The question is at which share of Se replaced by S the film height of Bi2Te2Se (single layer) reaches 7.201 Å, within 0.010 Å. I answered it with PBEsol calculations in VASP 6.6.1. The set of possible settings is fixed: 0, 33.3, 66.7 and 100 %.

The first run, at 66.7 %, gives 7.072 Å. The value is below the target. With a single point the direction is unknown, so I tried 100 % next, which gives 7.006 Å.

Linearly, the last two runs point to about 2 %. The nearest setting is 0 %, and the calculation there gives 7.201 Å. With this result inside the tolerance, the search is complete after three runs.